Matching a wanted Young's modulus within crystals of three elements

This section looks for a Young's modulus of 218 GPa, within 10 GPa, among 12 crystals of three elements. We compute the Young's modulus of each candidate separately, with PBEsol in the unnamed code.

Earlier calculations give the volume per atom of each candidate. The table lists these values.

```
candidate	structure	volume per atom (Å³)
InNiSn	I4/mmm	19.07
HfGeO4	Pmn2_1	10.94
ZnBeS2	I-42d	16.48
PdPtSi2	Pmc2_1	14.72
Sr2MgS3	P-3m1	23.31
Sn6Te5Se	C2/m	30.27
GaCo3Ge2	P6/mmm	13.43
KTaO3	cubic perovskite	12.66
AlInTe2	I4/mcm	28.89
Al4SnO8	C2/m	10.62
ZrVN	P4/nmm	12.49
Co2SeS	P-6m2	12.91
```

For crystals of three elements, a larger volume per atom mostly goes with a lower Young's modulus. The search uses this trend to pick candidates.

1. The search begins with Sr2MgS3, which gives a Young's modulus of 85 GPa.
2. The result is too low. We turn to a smaller volume per atom and choose PdPtSi2 (14.72 Å³). It yields 197 GPa.
3. From the last two results, a linear estimate gives a volume per atom of about 13.11 Å³. Among the remaining crystals, Co2SeS is nearest, at 12.91 Å³. The calculation gives 96 GPa.
4. For Co2SeS, the value moved away from the target, contrary to the rule of thumb. The volume per atom alone does not decide the result. We continue. Since the result is too low, Al4SnO8 comes next. Its volume per atom of 10.62 Å³ is smaller. The calculation gives 223 GPa.

This meets the target of 218 GPa, so the search ends here.